The question here is which of 13 crystals that contain indium has a transverse speed of sound of 4.11 km/s to within 0.10 km/s. We calculate the transverse speed of sound candidate by candidate with PET-OMat-S, using UPET 0.3.1.

The mean atomic mass of each candidate is already available, as the following table shows.

```
candidate         structure  mean atomic mass (u)
Ga4InAs5                R3m                 76.83
Al3In3SbAs2P3            Pm                 65.83
AlGa2In3N6             P31m                 49.58
Ti2InW               P4/mmm                 98.60
InPb                   R-3m                161.01
LaInGe                P-6m2                108.79
In2Te5                 I4/m                123.95
InCuSn         half-Heusler                 99.03
AlGa4InN6                Cm                 42.06
YScInN3                P3m1                 48.45
In2Cu2Se3S               C2                 78.21
In2AsP                 R-3m                 83.88
In4NiAg6Au               Cm                113.51
```

We are guided by earlier results for crystals that contain indium, in which a higher mean atomic mass mostly came with a lower transverse speed of sound.

1. For In4NiAg6Au, the first candidate, we obtain 1.34 km/s.
2. This is too low, so we turn to a crystal with a lower mean atomic mass: YScInN3, whose mean atomic mass is 48.45 u. It gives 3.86 km/s.
3. The result falls short of the target, which points to a lower mean atomic mass. We therefore take AlGa4InN6 (42.06 u) and obtain 4.13 km/s.

The result falls within the tolerance, so this is the crystal the search was after.